At which strain along [010] under uniaxial stress does Ga3InAs3P (Pm) have a band gap of 0.335 eV, within 0.004 eV? We answer this question with revTPSS calculations in VASP 6.6.1. The calculations use crystal structures that we relax beforehand with PBEsol. Only the settings -2.25, -1.5, -0.75 and 0 % are open to us for calculations.

The search starts at 0 %, where the result is 0.357 eV. I start at one end of the range, and the result is too high. This leaves settings on one side only. With -0.75 %, the value becomes 0.334 eV. This meets the target of 0.335 eV within the tolerance, and the search finishes after two runs.